### Finding a crystal with a given electron mean free path at 300 K among crystals that contain nickel

The aim was to find, among 13 crystals that contain nickel, one whose electron mean free path at 300 K is 7.5 nm to within 0.4 nm, calculating candidates one after another with r2SCAN in the unnamed code. From earlier calculations, the candidates have the following values of Fermi velocity.

```
candidate              mean Fermi velocity (×10⁵ m/s)
InNiSn (half-Heusler)                            9.97
AlGaNi2 (P4/mmm)                                 7.09
BaNiCu2 (R3m)                                    4.95
Al2NiPt (Heusler)                                8.26
InNiSb (half-Heusler)                            7.58
NiRu (P4/nmm)                                    3.60
TiNiWMo (F-43m)                                  2.75
MgNiSb (half-Heusler)                            6.88
InNiAu2 (P4/mmm)                                 5.60
NiSi2 (fluorite)                                 6.62
TaAlCoNi (P4mm)                                  3.93
InNiAuSn (P3m1)                                  7.92
NiAuPdSn (P3m1)                                  5.12
```

Among crystals that contain nickel, a higher Fermi velocity has mostly gone with a longer electron mean free path at 300 K in earlier results, and this guides which candidate to try.

The search began with MgNiSb, with a result of 13.2 nm.

Too high, so a lower Fermi velocity was needed next. TaAlCoNi, with a Fermi velocity of 3.93 ×10⁵ m/s, yields 7.7 nm.

That is close enough to the target, 7.5 nm, and the search ends with this crystal after two runs.